For Sc2AlGaO6 (P-6m2), we want the biaxial strain in the (11-20) plane that gives a minimum direct gap of 3.76 eV within 0.02 eV. Calculations with PBE in CP2K settle this. Structure relaxation had been done separately, with PBEsol. Only the settings -3.6, -2.4, -1.2 and 0 % are available for runs.

At 0 %, the first result is 3.40 eV. Since the first run already used a setting at the edge of the range and gave too low a value, only one direction is left. The run with -2.4 % gives 3.65 eV. A straight line through the two latest results hits the target at about -3.5 %. The closest setting is -3.6 %, with a result of 3.75 eV. That is close enough to the target of 3.76 eV, and the search stops.